We have 15 crystals of space group R3m and want one whose mean nearest-neighbour distance is 2.565 Å, plus or minus 0.040 Å. One candidate at a time, we calculate it with PBEsol in GPAW.

The mean atomic mass of every candidate is known in advance, so here it is.

| candidate | mean atomic mass (u) |
|---|---|
| AlCuBrN | 46 |
| NaAsSe2 | 64 |
| CdSnSbP | 96 |
| SnPbTeS | 121 |
| CdGeAs2 | 84 |
| GaAuTe2 | 130 |
| BiFeO3 | 63 |
| TiWC | 81 |
| Nb2Cd3Sb3P | 102 |
| Cd2PCl | 73 |
| CuSbS2 | 62 |
| GeSn3Te4 | 117 |
| TiBeTeC | 49 |
| TaGe2Sb | 112 |
| CdHgSeS | 106 |

The choice is guided by earlier results for crystals of space group R3m, in which a higher mean atomic mass mostly came with a larger mean nearest-neighbour distance.

For the first run we take CuSbS2 and get 2.344 Å.

We're under the target, so the next candidate should have a higher mean atomic mass. TiWC has 81 u, and it comes out at 2.094 Å.

Against what the rule of thumb suggests, TiWC takes us further from the target, which shows the mean atomic mass isn't the whole story. Since that's too low, we look for a higher mean atomic mass. For SnPbTeS the mean atomic mass is 121 u, and the result is 2.968 Å.

Using a straight line through the two latest results, we'd want a mean atomic mass of about 103 u. Among those left, Nb2Cd3Sb3P is nearest at 102 u, and its result is 2.524 Å.

A linear estimate from the last two results points to a mean atomic mass of roughly 104 u. So we take CdHgSeS, whose mean atomic mass is 106 u, and get 2.555 Å.

So this crystal is the match, and the search ends after five runs.